Solving for share of Sb replaced by Bi: the mean nearest-neighbour distance of TaSbSe4 (single layer)

For TaSbSe4 (single layer), we search for the share of Sb replaced by Bi at which the mean nearest-neighbour distance equals 2.6252 Å within 0.0006 Å. All runs use PET-MAD-S 1.6 in UPET. The set of possible settings consists of 0, 25, 50, 75 and 100 % and nothing in between.

A first run at 0 % returns 2.6232 Å. The run at the extreme setting returns a value below the target. This leaves settings on one side only, and the next candidate there is 50 %. It yields 2.6292 Å. A linear estimate puts the target at about 17 %. The closest available setting is 25 %, which yields 2.6252 Å. This matches the target 2.6252 Å within the tolerance, so no further run is needed. The search uses three runs.

The following table collects the runs in the sequence in which they are carried out.

| share replaced (%) | mean nearest-neighbour distance (Å) |
|---|---|
| 0 | 2.6232 |
| 50 | 2.6292 |
| 25 | 2.6252 |